Using r2SCAN in VASP, we look for the biaxial strain in the (0001) plane that brings the mean nearest-neighbour distance of In2AsP (P3m1) to 2.6018 Å, allowing a tolerance of 0.0010 Å. It should be kept in mind that the calculations were restricted to -1, 0, +1 and +2 %.

The search opens with a run at 0 %, which gives 2.5828 Å. The current value is too low, and the physics offers a clear guide here: stretching a crystal usually moves its atoms apart. Following this, the search turns to +2 %, where the value is 2.6023 Å. This meets the target of 2.6018 Å within the tolerance, which concludes the search after two runs.